Among 10 crystals of four elements, the one with an effective electron mass of 1.54 mₑ, within 0.06 mₑ, was sought. The effective electron mass was calculated for one candidate at a time with r2SCAN in VASP.

For each candidate, the band gap is known from previous calculations and is shown in the table below.

```
candidate    structure  band gap (eV)
Cs2Pb2Br5Cl       Fmm2          2.223
ZnCd2SeS2         P3m1          1.120
LaTaPb2O6         C2/m          2.323
Al3Ga2P4N         Imm2          1.089
La2MgTiO6          R-3          3.712
Al2In2AsP3        Amm2          1.690
ZnInAgTe3           Cm          0.533
HfSi3PbO9        P-6c2          4.090
TaNb3Al4O16       Immm          1.930
ZrHf2SnSe8       I-42m          0.757
```

Among crystals of four elements, a larger band gap has been found in earlier results to go mostly with a larger effective electron mass, and the choice of candidates was guided accordingly.

For ZnInAgTe3, the first candidate, the calculation gave 0.08 mₑ.

This result is too low, so a candidate with a larger band gap was taken next: LaTaPb2O6, with a band gap of 2.323 eV. It gave 0.38 mₑ.

Too low a result led to the choice of a crystal with a larger band gap, namely HfSi3PbO9 (4.090 eV), which yielded 1.56 mₑ.

The result matches the target of 1.54 mₑ, and the search among the crystals was ended.